We look for the thickness of a film with (11-20) faces that brings the band gap of AlBN2 (P3m1) to 1.9 eV. A deviation of 0.1 eV is allowed. The method is PBE, in Quantum ESPRESSO. Runs are possible only at 4.3, 5.7, 7.2 and 8.6 Å.

The first run is at 5.7 Å. It gives 2.3 eV.

This is too high. One run does not show which way to go. So a second run is made at 8.6 Å. It gives 2.7 eV.

That step went the wrong way. A run at 4.3 Å, on the other side, gives 1.9 eV.

This meets the target 1.9 eV. No further runs are needed.